The question addressed here is which of 13 crystals that contain zinc has a maximum zone-centre phonon frequency without LO shift of 241 cm⁻¹, within 20 cm⁻¹. The maximum zone-centre phonon frequency without LO shift is calculated with MACE-MPA-0 in MACE, one candidate at a time.

For each candidate, the mean nearest-neighbour distance has been obtained in earlier calculations. These values are as follows.

```
candidate,structure,mean nearest-neighbour distance (Å)
ZnCdHg2S4,Cm,2.47
Mg2Zn3CdO6,Cm,2.01
Mn3Zn2Al,P4/mmm,2.62
ZnSnPb4Te6,P-3m1,3.17
Sc3ZnGaCdO8,R3m,2.06
ZrZnB2O6,R-3,1.54
ZrZn4Bi2As2,P4/mmm,2.73
Mn3Zn4W,P4/mmm,2.61
ZnPb2Se2S,Cm,2.57
ZnCdCu2O4,P4/mmm,2.21
Zn2SnTe2Se,Cm,2.66
ZnAg2SiSe2S2,C2,2.33
Zn3Ga2O6,R3m,1.98
```

Within crystals that contain zinc, earlier results show a lower maximum zone-centre phonon frequency without LO shift mostly accompanying a larger mean nearest-neighbour distance, which guides the selection.

The first crystal calculated is Zn2SnTe2Se, with the result 182 cm⁻¹.

Since the value is too low, a candidate with a smaller mean nearest-neighbour distance follows, namely ZnPb2Se2S with 2.57 Å. The calculation gives 244 cm⁻¹.

The result matches the target of 241 cm⁻¹, so this is the crystal that was looked for.